Locating the share of As replaced by P at which Ga2SbAs (P3m1) reaches a set density

For Ga2SbAs (P3m1), we look for the share of As replaced by P at which the density equals 4.91 g/cm³ to within 0.02 g/cm³. Each run uses MACE-MPA-0 in MACE. The setting can take the values 0, 33.3, 66.7 and 100 %, and runs at intermediate settings are not possible.

A first run at 33.3 % yields 5.07 g/cm³. The first value is too high, and one point gives no direction. The run at 66.7 % returns 4.92 g/cm³. This is within the tolerance, so the search stops here.